**Screening of crystals with the rock-salt structure for a specified lattice parameter a**

The aim was to find, among 11 crystals with the rock-salt structure, a crystal whose lattice parameter a equals 5.19 Å to within 0.04 Å. Each candidate was calculated in turn using SevenNet-0 in SevenNet 0.13.0.

The mean atomic mass of every candidate is known in advance and is given in the following table.

```
candidate  mean atomic mass (u)
ScBi                        127
ScSb                         83
LaBi                        174
ScP                          38
ErAs                        121
ZrAs                         83
MgS                          28
ScAs                         60
HfC                          95
GeSe                         76
SnSb                        120
```

Earlier data for crystals with the rock-salt structure suggest that the mean atomic mass and the lattice parameter a vary together: where the mean atomic mass is higher, the lattice parameter a is mostly larger as well. The choice of candidates followed this pattern.

1. The first candidate, ScSb, gave a lattice parameter a of 5.91 Å.
2. With the result above the target, the search moved to ScP, whose mean atomic mass is lower at 38 u, and obtained 5.32 Å.
3. Fitting a straight line to the last two results suggests a mean atomic mass of roughly 28 u. MgS, at 28 u, is the closest of the candidates left and gave 5.22 Å.

This crystal thus satisfies the target of 5.19 Å and concludes the search.